At what strain along [001] under uniaxial stress does the density of PdPt3Si2Ge2 (Pm) reach 11.730 g/cm³, to within 0.005 g/cm³? We answer this with calculations using PET-MAD-S 1.6 in UPET 0.3.1. We can carry out runs at -0.8, 0, +0.8 and +1.6 % and at no other settings.

Starting at 0 %, we find 11.787 g/cm³. So far the value is too high. Physics gives a clear hint here: stretching a crystal usually lowers its density. Following that hint, we move to +1.6 % and obtain 11.729 g/cm³. This is within the tolerance, and the search ends here after two runs.